For InBSbP (R3m), we searched for the biaxial strain in the (0001) plane that brings the density to 5.372 g/cm³, allowing a deviation of 0.020 g/cm³, using PBEsol as implemented in ABINIT. Runs are available at -1.5, 0, +1.5 and +3 % and at no other settings.

A first run at +3 % returns 5.121 g/cm³. The value so far is too low. Since stretching a crystal usually lowers its density, the next run moved to 0 %, which gave 5.371 g/cm³. This meets the target of 5.372 g/cm³ within the tolerance, which concludes the search.